Cd4HgS5 (P3m1): setting the uniaxial stress by changing the strain along [0001] under uniaxial stress

This search looks for the strain along [0001] under uniaxial stress at which the uniaxial stress of Cd4HgS5 (P3m1) comes to -1.210 GPa, within 0.200 GPa. Each run uses Stillinger-Weber in LAMMPS. Only the values -1.6, -0.8, +0.8 and +1.6 % can be sampled in the calculations.

The starting point is +0.8 %. It gives 0.837 GPa. The value is too high at this point. We moved to -1.6 %, since more stretching needs more tensile stress. The new value is -1.683 GPa. The last two runs, joined by a straight line, point to about -1.15 %. At -0.8 %, the nearest available setting, the result is -0.839 GPa. The search stops here with no result within the tolerance. The neighbouring settings -1.6 % and -0.8 % bracket the target of -1.210 GPa. The closer one is -0.8 %, at -0.839 GPa. A linear estimate between them puts the target at about -1.15 %.

All runs described above are listed below in the order they were made.

```json
[
  {"strain (%)": 0.8, "uniaxial stress (GPa)": 0.837},
  {"strain (%)": -1.6, "uniaxial stress (GPa)": -1.683},
  {"strain (%)": -0.8, "uniaxial stress (GPa)": -0.839}
]
```